I look for the pressure at which the lattice parameter a of CaTe (rock salt) comes to 6.0484 Å, within 0.0100 Å, using PBEsol+D3(BJ)+SOC in VASP. My calculations cover 0, 2, 4, 6 and 8 GPa and nothing else.

The first run, at 0 GPa, gives 6.1989 Å.

The value so far is too high. Since pressure usually shortens the lattice parameters, I moved to 2 GPa, which gave 6.1143 Å.

A linear estimate gives about 3.6 GPa. The nearest setting to that is 4 GPa, where the result is 6.0422 Å.

That is close enough to 6.0484 Å: 4 GPa gives 6.0422 Å. I needed three runs.

For reference, here are all of these runs in the order in which I carried them out.

| pressure (GPa) | a (Å) |
|---|---|
| 0 | 6.1989 |
| 2 | 6.1143 |
| 4 | 6.0422 |